The aim is to find the biaxial strain in the (0001) plane at which the maximum zone-centre phonon frequency without LO shift of SiGe (P3m1) reaches 423 cm⁻¹, to within 2 cm⁻¹. This is determined from calculations with GFN1-xTB in tblite 0.8.0. Runs can be carried out at -0.8, 0, +0.8 and +1.6 %, and nowhere in between.

The initial calculation, at 0 %, returns 437 cm⁻¹. This is too high, and a single run does not show which way to move, so a second run is made at -0.8 %. It gives 450 cm⁻¹. A straight line through the last two runs reaches the target at about +0.86 %. The nearest available setting is +0.8 %, which gives 423 cm⁻¹. The result is within the tolerance, and no further runs are needed.